### Searching films with (100) faces that contain tin for a target surface energy

The aim is to find, among 9 films with (100) faces that contain tin, one with a surface energy of 1.004 J/m², within a tolerance of 0.030 J/m². The calculations use PBE in VASP 6.6.1 and are done one candidate at a time.

For each candidate, the mean nearest-neighbour distance from earlier calculations is as follows.

```
candidate        crystal structure    film  mean nearest-neighbour distance (Å)
Mg2SiSnN4(100)                 I-4   9.5 Å                                 1.87
SnPbTeS(100)                  Pmmn   4.4 Å                                 2.75
HfSnO4(100)                   Cmmm  13.7 Å                                 2.04
IrSnO4(100)                   Cmmm   6.6 Å                                 1.98
Zr2SiSnO8(100)               I-4m2   3.4 Å                                 1.85
SnSiO4(100)                P-42_1m   9.1 Å                                 1.77
CuAgAu2Sn2(100)               Immm   8.1 Å                                 2.72
Sn(100)                     I4/mmm  10.9 Å                                 3.25
CdSnO3(100)                   C2/m   5.8 Å                                 2.12
```

Earlier results for films with (100) faces that contain tin show that those with a larger mean nearest-neighbour distance mostly have a lower surface energy. This guides the choice of the next candidate. First we calculate IrSnO4(100), which gives 1.201 J/m². The result lies above the target, so the search moves to a larger mean nearest-neighbour distance. CdSnO3(100), at 2.12 Å, gives 0.667 J/m². Drawing a straight line through the last two results, we expect the target near a mean nearest-neighbour distance of 2.03 Å. HfSnO4(100), with 2.04 Å, is the nearest remaining candidate and gives 0.882 J/m². The search ends here without a match. Judging by the results so far and the rule that guided the search, the crystal we are looking for should have a mean nearest-neighbour distance between 1.98 Å and 2.04 Å, but none of the candidates not yet computed falls in that range. The closest result came from HfSnO4(100), at 0.882 J/m².